At what strain along [010] under uniaxial stress does the uniaxial stress of CuPtAsS2 (Cmc2_1) come to 1.5 GPa? A result within 0.3 GPa is accepted, and each run is made with r2SCAN in the unnamed code. Calculations can be carried out at the following settings only: -2.4, -1.2, +1.2 and +2.4 %.

First, the calculation is carried out at +2.4 %. The result is 3.0 GPa. It is known that more stretching needs more tensile stress. With the current value too high, the setting is therefore moved to +1.2 %, and 1.5 GPa is obtained. This value is accepted, as it lies within the tolerance of the target.